We are looking for a work function of 4.261 eV, within 0.010 eV, among 9 films that contain germanium. The work function is calculated for one crystal at a time, with PBE in GPAW.

We start from the mean nearest-neighbour distance of the candidates, which earlier calculations provide:

```
candidate	crystal structure	film	mean nearest-neighbour distance (Å)
ZrTiGe2(11-20)	P-6m2	7.9 Å	2.584
V2WGe6(001)	C222	19.9 Å	2.564
GeSiC2(110)	P4/mmm	8.5 Å	2.062
LiGe(110)	I4_1/a	3.5 Å	2.616
Rh3SiGe2(100)	–	9 Å, Si at the surface	2.418
NbWSi2Ge2(010)	Amm2	7.0 Å	2.600
MoGe(001)	P2_13	10.0 Å	2.535
Al6GaGe(100)	–	13 Å, Ge at the surface	2.800
MnGeSn(100)	P4/nmm	6.5 Å	2.574
```

To choose the next candidate, we use a trend from earlier results for films that contain germanium: where the mean nearest-neighbour distance is larger, the work function is mostly smaller.

Starting with Rh3SiGe2(100), we get 4.861 eV. That's above the target. Next is Al6GaGe(100), whose mean nearest-neighbour distance is larger at 2.800 Å, and it gives 4.256 eV. This crystal fits the target, and the search is done.